**Controlling the Grüneisen parameter of Ag (fcc) through the pressure**

The question addressed here was at which pressure the Grüneisen parameter of Ag (fcc) would equal 2.24 to within 0.01. It was answered with PBEsol calculations in Quantum ESPRESSO. The grid of settings comprised 0, 3, 6 and 9 GPa only.

The initial setting was 0 GPa, giving 2.45.

Since the result from the extreme setting used first was too high, all remaining candidates lay on one side of it. The run with 3 GPa followed and yielded 2.37.

According to a linear estimate based on the last two runs, the target lay at about 7.9 GPa. The next run was therefore made at 9 GPa, giving 2.24.

This lay close enough to the target of 2.24, and the search stopped after three runs.

All runs described above are listed in the table below in the order in which they were performed.

```
pressure (GPa)	Grüneisen parameter at 300 K
0	2.45
3	2.37
9	2.24
```